I search 11 crystals of four elements for a formation energy of −0.374 eV/atom, within 0.090 eV/atom. Each candidate gets its own PBE calculation in VASP.

Here is the known mean atomic mass of every candidate.

| candidate | structure | mean atomic mass (u) |
|---|---|---|
| ZrHfSi4N6 | P3m1 | 38.8 |
| ScInFeS4 | Imma | 49.1 |
| Sr3Zr2PbO9 | P4/mmm | 53.1 |
| Sr4CoPd4P5 | Cmcm | 70.7 |
| Ca2ZrTeO6 | C2/m | 39.5 |
| Hf2CoPt3Si4 | C222 | 111.3 |
| Ca2ScTaO6 | Pmm2 | 40.2 |
| Ho2HfV2Ga6 | Pmmn | 93.5 |
| Cd6SiGeO2 | Imm2 | 80.7 |
| CaZn2SnO4 | C2/m | 44.2 |
| NiPtRu6Si4 | Pm | 81.0 |

I let earlier results for crystals of four elements guide the choice. In those, the formation energy is mostly higher where the mean atomic mass is higher.

The first candidate is ScInFeS4, with a formation energy of −0.906 eV/atom.

The result falls short, so a crystal with a higher mean atomic mass comes next. For Sr4CoPd4P5 (70.7 u) I get −0.889 eV/atom.

The value is too low. Next is NiPtRu6Si4, with a higher mean atomic mass of 81.0 u, and it gives −0.419 eV/atom.

That is within the tolerance, so this is the crystal the search was for.